Calculations with SevenNet-l3i5+D3(BJ) in SevenNet 0.13.0 are used to track down the biaxial strain in the (001) plane at which the mean nearest-neighbour distance of Zr2TiPb3O9 (Amm2) comes to 2.0727 Å, allowing a margin of 0.0004 Å. Because runs can only be performed at -1.5, -1, -0.5 and 0 %, the question comes down to choosing among these settings.

At −1 %, the opening run comes out at 2.0700 Å.

So far the result is too low. Physics offers a guide here: stretching a crystal usually moves its atoms apart. Following that hint, the next run uses 0 % and yields 2.0758 Å.

A straight line through the last two runs reaches the target at about −0.53 %. The nearest available setting is −0.5 %, which gives 2.0729 Å.

With that, the target of 2.0727 Å is met within the tolerance, and three runs turned out to be enough.